### Finding a chosen density among crystals of three elements

The aim is to find, among 10 crystals of three elements, a crystal whose density is 6.6 g/cm³, to within 0.2 g/cm³. Candidates are calculated one after the other using PBEsol in GPAW 26.7.0. The mean atomic mass of each candidate is already known and listed below.

| candidate | structure | mean atomic mass (u) |
|---|---|---|
| Hf5Nb3C8 | P4/mmm | 79.2 |
| Ca2LiAl | Heusler | 28.5 |
| Zn2SnO4 | spinel | 44.8 |
| V2CuSe4 | spinel | 68.8 |
| NiPdGe2 | Pmn2_1 | 77.6 |
| Mg4AgAs3 | P-6m2 | 53.7 |
| Cu2AuBr3 | P3m1 | 94.0 |
| K2Pb3Bi | R-3m | 151.5 |
| TiTaC2 | R3m | 63.2 |
| W2TeO9 | Cmmm | 53.3 |

Among crystals of three elements, a higher mean atomic mass has mostly gone with a higher density in earlier results. That is a useful guide for picking the next candidate.

1. The search starts with TiTaC2, which gives 7.9 g/cm³.
2. To bring the value down, a crystal with a lower mean atomic mass is needed. Zn2SnO4, with a mean atomic mass of 44.8 u, gives 6.5 g/cm³.

This is the crystal that was being looked for, so the search ends here.